Search over strain along [1-100] under uniaxial stress for a target volume per atom in B (R-3m)

This report covers a search for the strain along [1-100] under uniaxial stress that gives B (R-3m) a volume per atom of 7.05 Å³ within 0.01 Å³, based on PBEsol calculations in VASP. The search is confined to -3, -1.5, 0, +1.5 and +3 %, since runs are possible at these settings only.

Starting at 0 %, the result is 7.16 Å³. Status: the value is too high. It is known that stretching a crystal usually gives it more volume. Setting -3 % lies on the side this indicates, and its result is 7.03 Å³. With the target bracketed by -3 % and 0 %, the intermediate setting -1.5 % is chosen. It gives 7.09 Å³. The target of 7.05 Å³ lies between the results for -3 % and -1.5 %, which are neighbouring settings, but neither result falls within tolerance. The closest is -3 %, at 7.03 Å³. Linear interpolation between the two reaches the target at about -2.5 %. The search ends without a matching setting.